The aim was to find which of 9 crystals of space group I4/mmm had a longitudinal speed of sound of 4.591 km/s, within 0.080 km/s. The longitudinal speed of sound was calculated with PBEsol in the unnamed plane-wave code, one candidate at a time. Earlier calculations had already given the volume per atom of every candidate. These values were as follows.

| candidate | volume per atom (Å³) |
|---|---|
| ZrHf3N4 | 11.5 |
| Nb2W3 | 16.3 |
| La4InTe3 | 33.0 |
| TiMo2 | 15.3 |
| CuPt8 | 14.7 |
| Cr2Pd5Pt | 14.1 |
| Al3Fe4 | 12.1 |
| ZrNb2CN2 | 11.2 |
| WMo8 | 15.4 |

Earlier results for crystals of space group I4/mmm had shown that those with a larger volume per atom mostly had a lower longitudinal speed of sound. This guided the choice of candidates.

First, ZrHf3N4 was calculated, giving 6.367 km/s.

Since the value was above the target, the search moved to a larger volume per atom with Nb2W3, at 16.3 Å³, which gave 5.182 km/s.

A result that high called for a larger volume per atom. The next candidate, La4InTe3, with a volume per atom of 33.0 Å³, gave 3.757 km/s.

The search was stopped at this point. Judged by the results and by the rule behind the search, the crystal sought should have had a volume per atom from 16.3 Å³ to 33.0 Å³. None of the untried candidates lay within these bounds. The closest value recorded, 5.182 km/s, belonged to Nb2W3.